**Control of the lattice parameter a of Na3Sb (P6_3/mmc) by pressure**

At which pressure does the lattice parameter a of Na3Sb (P6_3/mmc) reach 5.278 Å, within 0.005 Å? We answer this with r2SCAN calculations in VASP 6.6.1. The accessible settings are restricted to 0, 0.5, 1 and 1.5 GPa.

The first run, at 0 GPa, gives 5.320 Å. With the value too high, the next step follows from physics: pressure usually shortens the lattice parameters. Hence 1 GPa, giving 5.244 Å.

The linear estimate is about 0.55 GPa. Its nearest available setting, 0.5 GPa, returns 5.277 Å. This meets the target of 5.278 Å within tolerance, ending the search after three runs.